Runs at different values of the biaxial strain in its plane were performed with PBE in GPAW in order to bring the band gap of HfSn2SeS5 (single layer) to 0.659 eV, within 0.006 eV. The geometries were not relaxed in these calculations but had been optimized earlier with PBEsol. Only the settings -2.4, -1.2, 0, +1.2 and +2.4 % could be sampled in the runs.

Starting at 0 %, the calculation yields 0.608 eV.

As the value is too low and one run gives no indication of the direction to take, the calculation is repeated at -2.4 %, yielding 0.548 eV.

The straight line through the two latest values crosses the target at roughly +2.0 %. Accordingly, +2.4 % is chosen as the nearest available setting, and 0.662 eV is obtained.

The target value, 0.659 eV, is thus reached within the tolerance, and the search was stopped.